We ask what biaxial strain in the (001) plane brings the maximum zone-centre phonon frequency without LO shift of In2AsN (Pmn2_1) to 463 cm⁻¹, allowing a deviation of 1 cm⁻¹. The answer is sought through calculations with MACE-MPA-0 in MACE. At our disposal are runs at the settings 0, +1.2, +2.4 and +3.6 % and at no others, and it is within this set that the answer has to be found.

We begin at +1.2 %, where the calculation gives 458 cm⁻¹. The value is below the target, and a single run leaves open which way to go. A further run is therefore made at +2.4 %, with the result 454 cm⁻¹.

The last two runs, joined by a straight line, suggest that the target is reached at about −0.3 %. We therefore take 0 %, the nearest setting, and obtain 463 cm⁻¹. This lies within the tolerance, and the search ends here.